**Biaxial strain in the (0001) plane as a route to a target minimum direct gap in SiSe2 (P3_121)**

Which biaxial strain in the (0001) plane gives SiSe2 (P3_121) a minimum direct gap of 3.26 eV, within 0.01 eV, is determined here by calculations with PBE0 in VASP 6.6.1. The crystal structures had been relaxed with PBEsol before these calculations. Runs could be performed at -1, -0.5, 0, +0.5 and +1 % and at no other settings.

The first run, at +1 %, gives 3.30 eV.

With the first run placed at the extreme end of the range and its result too high, the search could only move in one direction. 0 % was therefore tried next, giving 3.21 eV.

On a straight line through the two latest results, the target falls at about +0.56 %, and the run at +0.5 %, the nearest available setting, gives 3.26 eV.

The result falls within the tolerance, which concluded the search.